# Tuning the band gap of InSbTe3 (single layer) by share of Te replaced by Se

To pin down the share of Te replaced by Se at which InSbTe3 (single layer) had a band gap of 0.91 eV, within 0.06 eV, a series of HSE06 runs was made in VASP. Before these calculations, the crystal structures had been relaxed with PBEsol. Only a fixed set of settings was available for the simulations: 0, 16.7, 66.7, 83.3 and 100 %.

A first calculation at 66.7 % yielded 1.05 eV. That was too high, and a single run could not show which way to go, so a second run followed at 16.7 %. It gave 0.75 eV. The target of 0.91 eV lay between the results for 16.7 % and 66.7 %, two neighbouring settings, but neither came within the tolerance. The closer of the two was 66.7 %, at 1.05 eV. A straight line between the two results reached the target at about 43 %.